Tuning ZnCd2Se2S (I-4m2) to a target band gap by way of the thickness of a film with (100) faces

The question is at which thickness of a film with (100) faces the band gap of ZnCd2Se2S (I-4m2) comes to 1.946 eV, within 0.020 eV. It is settled by r2SCAN calculations run in VASP. Possible settings: 4.2, 6.3, 8.4 and 10.5 Å only.

A first calculation at 4.2 Å yields 2.376 eV. The first run used an extreme setting and gave a value that is too high, so only settings on one side remain. Next is 8.4 Å, which gives 1.942 eV. Target reached within the tolerance after two runs, so no further runs are needed.